## Searching crystals of space group C2/m for a target formation energy

Using PBE in SIESTA, we go through 11 crystals of space group C2/m one by one, looking for a formation energy of -1.73 eV/atom within 0.09 eV/atom.

Earlier calculations give the mean nearest-neighbour distance of each candidate, listed below.

```
candidate  mean nearest-neighbour distance (Å)
LaTaSn2O6                               2.1115
Ca6MgAu                                 3.1958
Ni2Cu3                                  2.4917
Ca6GaAu                                 3.1408
LiAg3Br4                                2.8603
Pb2AsPS6                                2.4813
Hf4CN3                                  2.2761
Cu6Pt                                   2.5453
ZrHf2GeO8                               2.0668
Y2Sc2AlN5                               2.1982
ZrTi5N6                                 2.1151
```

For crystals of space group C2/m, earlier calculations suggest that the mean nearest-neighbour distance and the formation energy tend to rise together: a larger mean nearest-neighbour distance mostly means a higher formation energy. That guides which candidate to try.

The first candidate is ZrTi5N6, and its formation energy comes out as -1.92 eV/atom.

Too low a value calls for a larger mean nearest-neighbour distance. The candidate Hf4CN3, with 2.2761 Å, is calculated next and gives -1.73 eV/atom.

This is the crystal we were looking for, so the search stops here.